This search went through 13 crystals of space group I-4m2 to find one with a mean nearest-neighbour distance of 2.55 Å, within 0.04 Å, with the mean nearest-neighbour distance obtained for each candidate in turn from PET-MAD-S 1.6 calculations in UPET 0.3.1.

For all candidates, the mean atomic mass was available in advance, as listed in the following table.

| candidate | mean atomic mass (u) |
|---|---|
| Si5Ge | 35.5 |
| Al2InAs3 | 65.6 |
| WSi2SnO8 | 40.6 |
| GaSb2AsP2 | 75.0 |
| TaAl2Ni | 73.4 |
| InSi2PO8 | 27.5 |
| HfBN2Cl | 50.6 |
| Ga2In3P5 | 63.9 |
| LiTa2SbN4 | 68.3 |
| KNaPdH4 | 24.6 |
| ZrHfO4 | 55.6 |
| Sc2GeTe4 | 96.1 |
| LaGa3Au | 109.0 |

We used a trend seen in earlier results for crystals of space group I-4m2: a higher mean atomic mass mostly went with a larger mean nearest-neighbour distance.

The calculation for the first candidate, ZrHfO4, gave 2.07 Å. The value fell short of the target, so the search turned to a crystal with a higher mean atomic mass, Sc2GeTe4 at 96.1 u. The result was 2.91 Å. Drawing a straight line through the last two results gave a mean atomic mass of about 78.7 u for the target. We chose GaSb2AsP2, whose mean atomic mass of 75.0 u was nearest among those left, and obtained 2.54 Å. This crystal met the requirement, and no further candidates were checked.